**Which pressure brings the density of CdTe (zinc blende) to its target value**

For CdTe (zinc blende) we set out to find the pressure at which its density reaches 6.271 g/cm³, within 0.020 g/cm³, by calculation with PBEsol in Quantum ESPRESSO. The calculations could only be carried out at 0, 1, 2, 3 and 4 GPa, so the answer has to be read from these settings.

A first run at 0 GPa yielded 5.799 g/cm³. The value obtained so far was too low, and since pressure raises the density, the search moved to 1 GPa, which gave 5.932 g/cm³.

Drawing a straight line through the two most recent results puts the target near 3.5 GPa. We therefore chose 4 GPa, which is as close as the settings allow, and found 6.276 g/cm³. This lies within the tolerance, so the search ended here after three runs.